Which of 12 films with (100) faces that contain antimony has a work function of 4.118 eV, within 0.040 eV? The work function is calculated for one candidate at a time with PBE in VASP.

Values of the mean nearest-neighbour distance from earlier calculations are given for each candidate in the table below.

```json
[
  {"candidate": "Ni2Sb3P(100)", "crystal structure": "–", "film": "10 Å, P at the surface", "mean nearest-neighbour distance (Å)": 2.39},
  {"candidate": "YPd2Sb2(100)", "crystal structure": "P4/nmm", "film": "4.5 Å", "mean nearest-neighbour distance (Å)": 2.71},
  {"candidate": "W3SbP2(100)", "crystal structure": "–", "film": "9 Å, Sb at the surface", "mean nearest-neighbour distance (Å)": 2.53},
  {"candidate": "Ni2Sb3As(100)", "crystal structure": "–", "film": "10 Å, As at the surface", "mean nearest-neighbour distance (Å)": 2.43},
  {"candidate": "LaSbTe(100)", "crystal structure": "P4/nmm", "film": "6.6 Å", "mean nearest-neighbour distance (Å)": 3.15},
  {"candidate": "La2Sb(100)", "crystal structure": "I4/mmm", "film": "4.7 Å", "mean nearest-neighbour distance (Å)": 3.23},
  {"candidate": "AlNi2Sb(100)", "crystal structure": "Pmn2_1", "film": "7.7 Å", "mean nearest-neighbour distance (Å)": 2.46},
  {"candidate": "MgAgSb(100)", "crystal structure": "P4/nmm", "film": "8.9 Å", "mean nearest-neighbour distance (Å)": 2.84},
  {"candidate": "Ge2SnSb3(100)", "crystal structure": "–", "film": "9 Å, Ge at the surface", "mean nearest-neighbour distance (Å)": 3.00},
  {"candidate": "SnSb(100)", "crystal structure": "P4/mmm", "film": "9.3 Å", "mean nearest-neighbour distance (Å)": 3.04},
  {"candidate": "InNi2Sb(100)", "crystal structure": "Pmn2_1", "film": "5.7 Å", "mean nearest-neighbour distance (Å)": 2.53},
  {"candidate": "In5Bi3Sb2(100)", "crystal structure": "–", "film": "12 Å, Sb at the surface", "mean nearest-neighbour distance (Å)": 3.05}
]
```

In earlier results for films with (100) faces that contain antimony, those with a larger mean nearest-neighbour distance have mostly shown a smaller work function. The search makes use of this.

The first candidate is Ge2SnSb3(100), with a work function of 4.384 eV. The result exceeds the target. The next candidate is therefore LaSbTe(100), whose mean nearest-neighbour distance is larger at 3.15 Å, and it yields 4.273 eV. With the result above the target, La2Sb(100) follows, having a mean nearest-neighbour distance of 3.23 Å, which is larger. Its result is 2.726 eV. Outcome: no match found. The results gathered, taken together with the rule that steered the search, place the mean nearest-neighbour distance of the wanted crystal between 3.15 Å and 3.23 Å. No remaining candidate has a mean nearest-neighbour distance in that interval. Closest result: LaSbTe(100), with 4.273 eV.